## Selecting a crystal by formation energy among crystals of space group C222

The aim is to find, among 12 crystals of space group C222, one with a formation energy of −0.32 eV/atom, within 0.06 eV/atom. Candidates are calculated one at a time with PBEsol in the unnamed code.

From earlier calculations, the volume per atom is known for every candidate:

```
candidate	volume per atom (Å³)
SnC2O6	12.0
ZrHfTi2O8	12.7
In2AuSn2	24.4
Ti2NbGe6	15.6
Ti2MoSi6	13.6
AgAuSn8	24.9
Nb2CrSi6	13.5
ZrTaW2Si8	14.3
Li4AuPd3Pb4	20.4
Zn3CdAs8	21.7
Ga2InN3	12.6
Ge3Sn9O16	15.1
```

In earlier results for crystals of space group C222, crystals with a larger volume per atom mostly show a higher formation energy, and the candidates are chosen accordingly.

For the first candidate, Ge3Sn9O16, the result is −1.50 eV/atom. Too low. Next comes Zn3CdAs8, whose volume per atom is larger at 21.7 Å³, and it gives −0.05 eV/atom. From a linear estimate through the last two results, the target lies near a volume per atom of 20.5 Å³. The closest remaining candidate is Li4AuPd3Pb4, at 20.4 Å³, giving −0.33 eV/atom. That value lies within the tolerance, and the search among crystals ends here after three runs.